Search over share of Au replaced by Ag for a target lattice parameter a in Au (fcc)

Our aim was to locate the share of Au replaced by Ag at which Au (fcc) has a lattice parameter a of 4.080 Å, allowing a deviation of 0.002 Å, and we did this through a series of WC calculations in SIESTA. The set of settings we were able to run comprises 0, 25, 50, 75 and 100 % and nothing else.

At 100 %, the first calculation returned 4.060 Å. After the first run, made at an extreme of the range, came out too low, the direction of the search was fixed, and the following run at 50 % produced 4.071 Å.

A linear estimate from the latest two points places the target at roughly 9 %, and the run at the nearest setting, 0 %, returned 4.090 Å. Following a straight line through the previous two results, we expected to meet the target at about 26 %. The closest available setting, 25 %, gave 4.080 Å. This lies within the tolerance, so the search ended here after four runs.